### A search among crystals of space group Cm that contain nitrogen for a given Young's modulus

Among 12 crystals of space group Cm that contain nitrogen, a crystal is sought whose Young's modulus lies within 10.00 GPa of 216.94 GPa. The Young's modulus is obtained candidate by candidate from PET-MAD-S 1.6 calculations in UPET.

The formation energy of each candidate is known from earlier calculations and is listed below.

| candidate | formation energy (eV/atom) |
|---|---|
| Sc3Al2InN6 | -1.50 |
| YSc2AlGaN5 | -1.51 |
| Zr3Hf3CN5 | -1.79 |
| Ga5AsN4 | -0.44 |
| YGaN2 | -1.10 |
| Y2ScAlGaN5 | -1.43 |
| Al6GaAs6N | -0.59 |
| Ta2V3CN4 | -1.18 |
| Ag3TeC3S2N3 | 0.24 |
| Ga6SbN5 | -0.32 |
| ScAlIn4N6 | -0.63 |
| YScN2 | -2.05 |

The choice among the candidates draws on earlier results for crystals of space group Cm that contain nitrogen, in which those with a higher formation energy mostly have a lower Young's modulus.

The first candidate is Ag3TeC3S2N3, whose Young's modulus comes out as 12.66 GPa. The last result is too low, so a crystal with a lower formation energy was taken next: ScAlIn4N6, with a formation energy of -0.63 eV/atom. It gave 161.23 GPa. From a linear estimate through the last two points, a formation energy of about -0.96 eV/atom is expected to meet the target. YGaN2, with -1.10 eV/atom, lies closest, and it gave 131.89 GPa. Contrary to the guiding tendency, YGaN2 led away from the target, which suggests that factors other than formation energy play a part. Further candidates are examined below. Since the value falls short of the target, the next candidate was chosen with a lower formation energy. This is YSc2AlGaN5, at -1.51 eV/atom, and the result was 261.62 GPa. The last two results, taken on a straight line, point to a formation energy of approximately -1.37 eV/atom. This is best matched among the remaining crystals by Y2ScAlGaN5, with -1.43 eV/atom. The result was 164.44 GPa. The result lies below the target. Accordingly, Sc3Al2InN6 was selected, whose formation energy of -1.50 eV/atom is lower. Its calculation yielded 209.45 GPa. The result matches the target of 216.94 GPa, so this is the crystal that was looked for.